# Which of the crystals of space group Cm has the target effective hole mass?

Which of 10 crystals of space group Cm has an effective hole mass of 0.717 mₑ, within 0.050 mₑ? We calculate the effective hole mass one candidate at a time with PBE in CP2K 2026.2. The crystal structures used here had been relaxed beforehand with r2SCAN+D3(BJ).

Below is the minimum direct gap of each candidate, as found in earlier calculations.

```
candidate,minimum direct gap (eV)
HfSeS,1.0
PtSn2Se5S,1.1
NaHf2HO5,3.0
WMo2Se3S3,1.4
MgSn5O6,1.3
NaZr2HO5,3.3
WMoS4,1.3
W2MoS6,1.1
W3SeS5,1.8
Hf3Se5S,0.9
```

Earlier results for crystals of space group Cm show that those with a larger minimum direct gap mostly have a larger effective hole mass, which helps choose where to look next. Our first calculation is for HfSeS and gives 0.302 mₑ. Below the target. W3SeS5 has a larger minimum direct gap, 1.8 eV, and gives 0.692 mₑ. So this is the one, and no further candidates need checking.